## Finding the biaxial strain in the (001) plane at which AlRu (CsCl type) has a given mean nearest-neighbour distance

Find the biaxial strain in the (001) plane for which the mean nearest-neighbour distance of AlRu (CsCl type) equals 2.6140 Å, within 0.0010 Å. The calculations use optB88-vdW and run in VASP 6.6.1. The runs can be done at 0, +0.8, +1.6 and +2.4 %. No other settings are possible.

The first setting is 0 %. The value there is 2.5995 Å. The value so far is too low. We know that stretching a crystal usually moves its atoms apart. So the next setting is +1.6 %, on the side this points to. It gives 2.6146 Å. This is within the tolerance, so the search ends.